### How to find the strain along a shortest lattice vector under uniaxial stress that gives AlN (single layer) a wanted electron affinity

At which strain along a shortest lattice vector under uniaxial stress does the electron affinity of AlN (single layer) reach 2.07 eV, within 0.01 eV? We answer this with calculations using PBEsol in PySCF 2.15.1. Runs are available at -1.6, -0.8, 0, +0.8 and +1.6 % and at no other settings.

To begin, we try -0.8 %. The result is 2.00 eV. That is too low. With one run we cannot yet tell which way to go, so we try +0.8 % next and get 2.05 eV.

A linear estimate from the last two runs points to about +1.44 %. The nearest setting available is +1.6 %, and there the result is 2.08 eV. That is within the tolerance, and no further runs are needed.